Among 10 crystals with the zinc-blende structure, we look for one with a lattice parameter a of 8.05 Å, to within 0.10 Å. Candidates are calculated one after another with PBEsol in the unnamed code. The table below gives the known mean atomic mass of each candidate.

```
candidate,mean atomic mass (u)
BeSe,43.99
MgTe,75.95
CuI,95.22
CuO,39.77
MnS,43.50
LiF,12.97
PbTe,167.40
CuCl,49.50
CsBr,106.41
LiH,3.97
```

Among crystals with the zinc-blende structure, a higher mean atomic mass has mostly gone with a larger lattice parameter a in earlier results. The search uses this as a guide.

CuO is calculated first and gives 4.45 Å. Too low. Next is a crystal with a higher mean atomic mass, namely CsBr (106.41 u), which gives 8.02 Å. This crystal meets the target 8.05 Å within the tolerance, so it is the one sought. The search ends after two runs.